Question: at which share of P replaced by Sb does the mean nearest-neighbour distance of Al3In3As2P4 (Cm) reach 2.456 Å, within 0.010 Å? Calculations with PBE in CP2K are used to answer it. Only the following settings can be checked: 0, 25, 50, 75 and 100 %.

At 100 %, the starting point, the result is 2.663 Å. The first run used the setting at one end of the range, and its value came out too high. Only settings on one side remain, so 75 % is next. It gives 2.602 Å. The next setting comes from a straight line through the last two runs, which hits the target at roughly 15 %. Nearest available is 25 %, with 2.479 Å. The last step went the right way but not far enough, so 0 %, further on, is next. It gives 2.451 Å. This lies within tolerance of the target of 2.456 Å, and the search ends after four runs.